Using PBE in Quantum ESPRESSO 7.5, we calculated the volume per atom of one candidate at a time, looking among 10 crystals of space group R3m for a value of 31.149 Å³ within 0.700 Å³.

The known mean atomic mass of each candidate is given below.

| candidate | mean atomic mass (u) |
|---|---|
| AlBiO3 | 57 |
| VBC2 | 21 |
| Ge3C | 57 |
| Ge2BiSb3Te8 | 124 |
| GaBSb2 | 81 |
| SiGeSn2 | 85 |
| In5SbAs2P2 | 91 |
| AlInCuO4 | 38 |
| InGaZnO4 | 45 |
| Fe3Ni3Pt | 77 |

Earlier data on crystals of space group R3m showed a higher mean atomic mass mostly paired with a larger volume per atom. The next candidate was chosen with this in mind. A first run was made for SiGeSn2, giving 28.983 Å³. The last value fell short of the target, so In5SbAs2P2, with its higher mean atomic mass of 91 u, was calculated next, giving 29.686 Å³. The value lay below the target, so the search moved to a higher mean atomic mass. For Ge2BiSb3Te8, with 124 u, the calculation gave 31.034 Å³. This crystal fell within the tolerance, so the search was complete after three runs.